Search over biaxial strain in the (001) plane for a given minimum direct gap of Zr3HfO8 (P-4m2)

The question addressed here is at which biaxial strain in the (001) plane the minimum direct gap of Zr3HfO8 (P-4m2) comes to 3.92 eV, allowing a deviation of 0.03 eV. Calculations with PBEsol, run in VASP 6.6.1, are used to answer it. Because runs are possible only at -1.5, -0.75, 0, +0.75 and +1.5 %, any setting outside this list lies beyond what the data set can address.

Starting at 0 %, the value obtained is 4.09 eV. The value is above the target. Since one run alone does not tell in which direction to go, a second one follows at -0.75 %, giving 4.15 eV.

A straight line through the last two runs reaches the target at about +2.12 %. The nearest available setting is +1.5 %, and the run there gives 3.86 eV. According to a linear estimate based on the last two runs, the target is reached at about +1.03 %. The nearest available setting is +0.75 %, where the result is 4.02 eV. Although the target of 3.92 eV lies between the results of +0.75 % and +1.5 %, which are neighbours among the available settings, neither result is within the tolerance, so no setting was found. Of the two, +1.5 % is closer, at 3.86 eV, and a straight line through both results reaches the target near +1.22 %.